Tuning the lattice parameter a of TiAl (P4/mmm) through the pressure

Question: at which pressure does the lattice parameter a of TiAl (P4/mmm) reach 2.6910 Å, within 0.0060 Å? Calculations with LDA in CP2K 2026.2 answer it. Calculations can be done at 0, 5, 10, 15 and 20 GPa and at no other settings.

The first run, at 0 GPa, gives 2.7562 Å.

The current result is too high. This points to 5 GPa, because pressure usually shortens the lattice parameters, and the run at 5 GPa gives 2.7231 Å.

A straight line through the two latest runs hits the target at about 9.8 GPa. At 10 GPa, the nearest available setting, the result is 2.6942 Å.

The result is within tolerance, which ends the search after three runs.